# LuNbO4 (P-4m2): mean nearest-neighbour distance as a function of pressure

A search was made for the pressure that brought the mean nearest-neighbour distance of LuNbO4 (P-4m2) to 2.058 Å, within 0.001 Å, using calculations with PBE in Quantum ESPRESSO. No settings other than 0, 5, 10, 15 and 20 GPa could be used for the runs.

The initial setting was 5 GPa, for which 2.053 Å was obtained. The current value was too low, and because pressure usually brings the atoms closer together, the search turned to the side this implied. At 0 GPa the result was 2.058 Å. As this was within the tolerance, the search stopped at that point.